We search 14 crystals that contain germanium for a Debye temperature of 449 K, within 20 K, calculating one candidate at a time with MACE-MPA-0 in MACE.

We start with what we have, the mean atomic mass of every candidate:

| candidate | structure | mean atomic mass (u) |
|---|---|---|
| Cu4Hg2GeSnTe8 | Amm2 | 116.72 |
| CuGeAsS | R3m | 60.79 |
| NiPt5SiGe2 | Pm | 134.16 |
| Si5Ge3C2 | Cm | 38.23 |
| Ge2SnTeSe2 | P3m1 | 91.59 |
| Ti2GeSnO8 | Immm | 34.59 |
| YMn6Si3Ge2Sn | P-6m2 | 58.98 |
| W2GeC | P6_3/mmc | 113.08 |
| NbWGe4 | P4/mmm | 94.54 |
| W3Si4Ge2 | C2/m | 89.90 |
| NiMoGe | I4mm | 75.76 |
| Si5Ge4C | Imm2 | 44.30 |
| Ta3CoPd2Ge3 | Amm2 | 114.72 |
| Pt6SiGe2 | P-6 | 149.31 |

Here the mean atomic mass helps us. For crystals that contain germanium, earlier results show that a higher mean atomic mass mostly means a lower Debye temperature, so we pick candidates accordingly. First up is Ti2GeSnO8. It comes out at 648 K. Since we're above the target, we try NiMoGe, with its higher mean atomic mass of 75.76 u. It gives 257 K. A straight line through the last two results puts the target at a mean atomic mass of about 55.54 u. Of the crystals left, YMn6Si3Ge2Sn comes nearest, at 58.98 u, and gives 460 K. So this is the crystal we are looking for, and we stop after three runs.